### Density of Cr2AsP (Pmn2_1) as a function of strain along [010] under uniaxial stress

The question addressed here is at which strain along [010] under uniaxial stress the density of Cr2AsP (Pmn2_1) comes to 6.518 g/cm³ within 0.004 g/cm³. Calculations with PBE in VASP provide the answer. Calculations are available only at the settings 0, +1, +2 and +3 %.

The opening run is made at +1 % and gives 6.545 g/cm³. It is known that stretching a crystal usually lowers its density. As the result so far is too high, the search moves to +3 %, where the value is 6.496 g/cm³.

Following a straight line through the two latest results leads to about +2.1 %. The nearest setting, +2 %, produces 6.519 g/cm³. The target of 6.518 g/cm³ is thereby met within the tolerance, and the search ends after three runs.